Here we have 15 crystals that contain nitrogen, and we want the one whose shear modulus is 82.06 GPa, give or take 4.00 GPa. The shear modulus of each candidate gets calculated with PET-OMAD-S in UPET, one after the other.

We can write down the formation energy for each candidate, since earlier calculations already give it:

```
candidate    structure  formation energy (eV/atom)
SiGe4SnN8          R3m                     -0.2556
Sc3ZrN4          Pm-3m                     -2.1108
Lu3InN           Pm-3m                     -1.0387
Mg2Be4PN3           Cm                     -0.8142
Sc5In2N7          Immm                     -1.4151
Zr4TeSeN4         C2/m                     -1.6645
ZrN            WC type                     -1.5717
HfVN2             R-3m                     -1.5032
ZrTiCN          P4/mmm                     -1.4435
Ga5AsP2N2          R3m                     -0.2034
Zr2HfN3          P-6m2                     -1.9300
Hf3Ti3Mo2N4         C2                     -1.1818
GaSn2N        P6_3/mmc                      0.2550
Sc4InN5           C2/m                     -1.6258
Zr2Nb3N5          R-3m                     -1.4943
```

Here is what guides the choice: among crystals that contain nitrogen, a higher formation energy mostly goes with a lower shear modulus, going by earlier results.

First up is Lu3InN, at 64.65 GPa. This undershoots. The search turns to Hf3Ti3Mo2N4, whose formation energy is lower at -1.1818 eV/atom. The result is 84.07 GPa. So this is the crystal we were looking for.